Our goal is to find, among 10 crystals that contain magnesium, a crystal with a minimum direct gap of 2.8 eV, to within 0.2 eV. The minimum direct gap is calculated with HSE06 in VASP, one candidate at a time. We took the structures as relaxed with PBEsol and did not relax them again. We don't have to calculate the mean atomic mass. It is already known for all candidates:

| candidate | mean atomic mass (u) |
|---|---|
| MgZn3S4 (P3m1) | 43.6 |
| MgCdS2 (P3m1) | 50.2 |
| MgZn3Se2S2 (Cmm2) | 55.3 |
| Mg2Cd3Hg3O8 (Pm) | 69.7 |
| MgSiN2 (P3m1) | 20.1 |
| MgSnSeC (R3m) | 58.5 |
| MgCdHgTe3 (P3m1) | 120.0 |
| Mg4HfSnO8 (P2/m) | 37.3 |
| MgTiN2 (I-42d) | 25.0 |
| MgSiO3 (R-3) | 20.1 |

To choose the next candidate, we lean on earlier results for crystals that contain magnesium, which show that those with a higher mean atomic mass mostly have a smaller minimum direct gap.

First up is MgSnSeC, with a minimum direct gap of 0.2 eV. This is below the target. The next crystal is MgTiN2, whose mean atomic mass of 25.0 u is lower. It gives 3.9 eV. The linear estimate from the last two results is a mean atomic mass of about 35.0 u. We take Mg4HfSnO8 (37.3 u), the closest one left, and get 5.3 eV. With Mg4HfSnO8 we actually got further from the target, which the rule of thumb didn't predict. Clearly the mean atomic mass doesn't decide everything. Since the result exceeds the target, the next choice is MgZn3Se2S2, whose mean atomic mass of 55.3 u is higher. It yields 3.0 eV. So this crystal is the one we wanted, and we are done.